# A worked search: the effective electron mass of single layers

Which of 10 single layers had an effective electron mass of 0.70 mₑ, within 0.02 mₑ? To find out, we calculated the effective electron mass of one candidate at a time, using PBE in CP2K 2026.2. All structures had been relaxed with PBE+D3(BJ) before we ran the calculations described here.

For each candidate, the minimum direct gap was available from earlier calculations, and we gathered these values into the table below.

```json
[
  {"candidate": "Nb2O5", "minimum direct gap (eV)": 2.855},
  {"candidate": "Ta2BiPS4O4", "minimum direct gap (eV)": 2.544},
  {"candidate": "ZrHf3Se4S4", "minimum direct gap (eV)": 0.738},
  {"candidate": "WMoO4", "minimum direct gap (eV)": 1.764},
  {"candidate": "W2SeS3", "minimum direct gap (eV)": 1.858},
  {"candidate": "HfSn2Se6", "minimum direct gap (eV)": 0.900},
  {"candidate": "ZrHf3Se7S", "minimum direct gap (eV)": 0.532},
  {"candidate": "ZrMoTeO8", "minimum direct gap (eV)": 3.342},
  {"candidate": "HfPt2S6", "minimum direct gap (eV)": 1.444},
  {"candidate": "WMoS4", "minimum direct gap (eV)": 1.799}
]
```

We used a trend seen in earlier results for single layers: those with a larger minimum direct gap mostly had a larger effective electron mass. This guided which candidate we picked.

As the first candidate we took WMoS4. The result was 0.43 mₑ. Since the value was too low, the next candidate needed a larger minimum direct gap. We took Ta2BiPS4O4 (2.544 eV), which gave 0.66 mₑ. Using a linear estimate from the last two results, we expected the target at a minimum direct gap of about 2.674 eV. Among the remaining candidates, Nb2O5 was nearest, at 2.855 eV. It gave 0.71 mₑ. Since this matched the target of 0.70 mₑ closely enough, we had found the crystal we wanted.